## Which of the crystals that contain silicon reaches the wanted effective hole mass?

Among 9 crystals that contain silicon, we look for an effective hole mass of 0.74 mₑ within 0.04 mₑ, running WC calculations in Elk 10.4.9 for one candidate at a time. Before these calculations, PBEsol relaxes all crystal structures.

Earlier calculations give the band gap for each candidate, as the table lists.

| candidate | structure | band gap (eV) |
|---|---|---|
| SiGe | zinc blende | 0.5 |
| SiGe | wurtzite | 0.3 |
| HfSiC2 | P6_3mc | 1.0 |
| HfNiSi | half-Heusler | 0.7 |
| TiNiSi | half-Heusler | 0.8 |
| ZrSiC2 | P6_3mc | 0.8 |
| TiSiC2 | R3m | 1.2 |
| ZnSiN2 | R-3m | 2.2 |
| SiSn | zinc blende | 0.4 |

The choice follows a trend from earlier results for crystals that contain silicon: where the band gap is larger, the effective hole mass is mostly larger.

We start with HfSiC2, which gives 1.10 mₑ. The last value lies above the target, so the next candidate needs a smaller band gap. We choose SiGe (zinc blende) (0.5 eV), which gives 0.14 mₑ. The last value lies below the target, so the next candidate needs a larger band gap. We choose ZrSiC2 (0.8 eV), which gives 0.75 mₑ. This is the crystal in question, and the search ends after three runs.